The target is a minimum direct gap of 4.819 eV for Sr2CaWO6 (Fm-3m), within 0.005 eV. The setting to vary is the pressure. Each run uses HSE06@PBE in GPAW. Relaxation of the structures was done earlier, with PBEsol. We can run the calculation at 0, 2, 4, 6 and 8 GPa only.

The first run is at 4 GPa. It gives 4.771 eV. The value is below the target. The direction is not yet known. A second run at 6 GPa gives 4.798 eV.

From the last two runs, a straight line puts the target at about 7.6 GPa. The nearest setting is 8 GPa. There we get 4.819 eV. The result is close enough to 4.819 eV. The search ends after three runs.